The question considered here is which of 10 crystals that contain boron has a formation energy of -0.38 eV/atom, within 0.09 eV/atom. The formation energy is calculated for one candidate at a time with PBE+U in VASP.

Listed below is the volume per atom of each candidate, as found in earlier calculations.

| candidate | structure | volume per atom (Å³) |
|---|---|---|
| PrMn3B4O12 | R32 | 10.7 |
| GdRu2GeB | Cmcm | 16.4 |
| Gd5Fe2B6 | R-3m | 15.5 |
| LiNiBO3 | Cc | 9.6 |
| K3V3B2O12 | P-62m | 12.0 |
| GdOsB2 | Pnma | 12.8 |
| CaCoB3O7 | Cmme | 8.7 |
| Eu2GdRh7B2 | P6_3/mmc | 16.4 |
| SmGdIr2B8 | I4/mmm | 11.3 |
| NaEu4B3N6 | Im-3m | 15.4 |

The selection is guided by a trend found earlier for crystals that contain boron: those with a larger volume per atom tend to have a higher formation energy.

The search begins with LiNiBO3. Its formation energy is calculated to be -2.22 eV/atom. The value lies below the target. The search therefore turns to NaEu4B3N6, whose volume per atom of 15.4 Å³ is larger, and obtains -1.20 eV/atom. Being too low, this result points to a crystal with a larger volume per atom. The choice falls on GdRu2GeB (16.4 Å³), which yields -0.47 eV/atom. This value agrees with the target of -0.38 eV/atom within the tolerance, so this crystal is the one sought.